**Finding a target band gap among crystals with the rutile structure**

We now ask which of 9 crystals with the rutile structure has a band gap of 4.228 eV, within 0.200 eV. The band gap is calculated with SCAN in GPAW 26.7.0, one candidate at a time. All structures had first been relaxed with PBEsol, and the calculations were then done on those structures.

For every candidate the mean atomic mass is known in advance, as listed below.

\begin{tabular}{lr}
\hline
candidate & mean atomic mass (u) \\
\hline
RuO2 & 44 \\
WO2 & 72 \\
SnSe2 & 92 \\
MnF2 & 31 \\
SnO2 & 50 \\
HfO2 & 70 \\
SiO2 & 20 \\
IrO2 & 75 \\
SnS2 & 61 \\
\hline
\end{tabular}

Among crystals with the rutile structure, a higher mean atomic mass has mostly gone together with a smaller band gap in earlier results. This helps us decide which candidate to try next. For SiO2, the first crystal we calculate, the band gap is 6.326 eV. We are above the target, and a crystal with a higher mean atomic mass comes next: RuO2, at 44 u. Its result is 0.000 eV. A linear estimate gives a mean atomic mass of about 28 u. Among the remaining candidates, MnF2 comes closest at 31 u. It gives 1.440 eV. So the search ends without a match. Taking the results so far together with the rule that guided the search, the crystal we want should have a mean atomic mass between 20 u and 31 u, yet none of the candidates we have not tried falls in that range. The closest we came was SiO2, at 6.326 eV.